**Search over pressure for a chosen Fermi velocity of Y2C (R-3m)**

I want the pressure that brings the Fermi velocity of Y2C (R-3m) to 2.257 ×10⁵ m/s, within 0.005 ×10⁵ m/s, and I find it through PW91 calculations in VASP 6.6.1. The workflow only runs at a fixed set of settings, so I can choose among 0, 1.5, 3, 4.5 and 6 GPa and no other values.

The first run, at 0 GPa, gives 2.204 ×10⁵ m/s. Run one was made at the extreme setting and fell short of the target. With the remaining settings all on one side, 3 GPa came next. Its result was 2.257 ×10⁵ m/s. This result is close enough to the target of 2.257 ×10⁵ m/s, and I end the search after two runs.